To find the share of W replaced by Mo at which WO3 (P6/mmm) has a longitudinal speed of sound of 8.3 km/s (within 0.1 km/s), I ran a series of r2SCAN calculations with the unnamed code. We can run the calculation at 0, 33.3, 66.7 and 100 % and at no other setting.

At 33.3 %, the first result is 7.8 km/s. The result lies below the target, and a second run at 0 % is needed to see which way the value moves. It comes out at 7.5 km/s. Drawing a straight line through the two most recent points puts the target near 89 %, so the next run is at 100 %, the closest setting available, and it yields 9.0 km/s. A linear estimate from the last two results points to roughly 53 %. Running at 66.7 %, the nearest setting to that, gives 8.3 km/s. That meets the target within the tolerance, so we can stop here.

Here is the full list of runs, in the same order as I went through them above.

```
share replaced (%)  longitudinal speed of sound (km/s)
33.3                                               7.8
0                                                  7.5
100                                                9.0
66.7                                               8.3
```